### Finding the number of layers that gives Ga2TeSe (R3m) the band gap we want

At what number of layers does the band gap of Ga2TeSe (R3m) reach 1.313 eV, to within 0.050 eV? In this example we answer that question with rSCAN calculations in GPAW. Before these calculations, the crystal structures were relaxed with a different method, r2SCAN+D3(BJ). We are limited to a fixed set of settings here, namely 1, 2, 3 and 4 layers, so no other values can be chosen.

Our first calculation is at 3 layers. The result is 0.975 eV. Since the result is too low and one point tells us nothing about the direction, we add a run at 2 layers. This gives 1.344 eV. That is close enough to the target of 1.313 eV, and we can stop.